This search looks for the biaxial strain in the (11-20) plane at which Si2GeN4 (R3m) has a volume per atom of 8.837 Å³, within 0.030 Å³. Each run uses LDA in VASP. Runs are available only at 0, +1.2, +2.4 and +3.6 %.

Starting at 0 %, the calculation gives 8.685 Å³.
The last result was too low. The next setting was chosen on the side indicated by a known effect. That effect is that stretching a crystal usually gives it more volume. With +2.4 %, the value is 9.037 Å³.
A straight line through the last two runs reaches the target at about +1.0 %. The nearest available setting is +1.2 %. It gives 8.858 Å³.
The search finished after three runs. The last result is within the tolerance.